### Finding the biaxial strain in the (110) plane that gives Cs2SnI6 (Fm-3m) a target strain normal to the plane

Calculations with MACE-MPA-0 in MACE 0.3.16 are used to find out at which biaxial strain in the (110) plane the strain normal to the plane of Cs2SnI6 (Fm-3m) equals 0.97 %, to within 0.09 %. The set of settings for which runs can be carried out is fixed to -1, -0.5, +0.5 and +1 %.

Starting at +1 %, the calculation returns -0.79 %. A result that is too low can be corrected with a known relation, namely that a crystal that is stretched in a plane usually gets thinner across it. Following it, the search continues at -0.5 %, which gives 0.48 %. A straight line through the last two runs reaches the target at about -1.08 %. The nearest available setting is -1 %, which gives 1.01 %. With this result inside the tolerance, the workflow stops, having used three runs in total.